This section searches 12 crystals with the rock-salt structure for a mean nearest-neighbour distance of 3.157 Å, with a tolerance of 0.040 Å. Each candidate is calculated in turn with r2SCAN using GPAW. For all candidates, the mean atomic mass is already available, as listed below.

| candidate | mean atomic mass (u) |
|---|---|
| SrO | 52 |
| NaF | 21 |
| NiO | 37 |
| SnTe | 123 |
| MgS | 28 |
| YBi | 149 |
| AlAs | 51 |
| LuN | 94 |
| CdSe | 96 |
| CoH | 30 |
| ZnS | 49 |
| TaGe | 127 |

For crystals with the rock-salt structure, earlier results indicate that the mean atomic mass and the mean nearest-neighbour distance mostly rise together: a higher mean atomic mass tends to accompany a larger mean nearest-neighbour distance. The choice of candidates follows this.

For ZnS, the first candidate, the calculation gives 2.532 Å.

This result is too low, so the next candidate has a higher mean atomic mass: SnTe, with 123 u. It gives 3.181 Å.

With this result the search for a crystal matching 3.157 Å is complete.